My question here is simple: what biaxial strain in the (0001) plane brings the density of Zn2GeSnO6 (R3) to 6.117 g/cm³, give or take 0.009 g/cm³? To find out, I ran PBE calculations in VASP. The settings available to me were limited to 0, +0.75, +1.5 and +2.25 %.

At +0.75 %, the result is 6.175 g/cm³.

So far the value was too high. It is well established that stretching a crystal usually lowers its density, so the next setting to try was +1.5 %, and it gave 6.115 g/cm³.

Since this is within the tolerance, there was no need for another run.

If I interpolate between my runs, the value should be exactly 6.117 g/cm³ near +1.475 %.